## Searching crystals of the WC type for a target maximum zone-centre phonon frequency without LO shift

Which of these 14 crystals of the WC type has a maximum zone-centre phonon frequency without LO shift of 407.83 cm⁻¹, give or take 10.00 cm⁻¹? We go through them one by one, computing the maximum zone-centre phonon frequency without LO shift with r2SCAN in VASP. The earlier calculations give us the bulk modulus of every candidate, as the table shows:

| candidate | bulk modulus (GPa) |
|---|---|
| HfSe | 139.06 |
| TiSe | 123.19 |
| NbN | 332.38 |
| VSe | 144.17 |
| MoC | 362.42 |
| NbC | 279.45 |
| ZrSe | 125.99 |
| TaN | 360.60 |
| NbP | 192.50 |
| WN | 415.84 |
| VN | 356.31 |
| MoP | 229.85 |
| TaP | 211.28 |
| MoN | 369.53 |

What guides the choice is a trend in earlier results for crystals of the WC type: where the bulk modulus is higher, the maximum zone-centre phonon frequency without LO shift is mostly higher too.

We start with MoN, and its maximum zone-centre phonon frequency without LO shift comes out as 502.01 cm⁻¹. The result is too high, so a crystal with a lower bulk modulus comes next: NbC, with a bulk modulus of 279.45 GPa. It gives 499.86 cm⁻¹. The value lies above the target. A crystal with a lower bulk modulus should help, so TaP (211.28 GPa) is next, giving 366.35 cm⁻¹. The linear estimate from the last two results is a bulk modulus of about 232.46 GPa. Of those left, MoP is nearest, with 229.85 GPa, and it comes out at 408.53 cm⁻¹. That settles it: this crystal is the one we were looking for.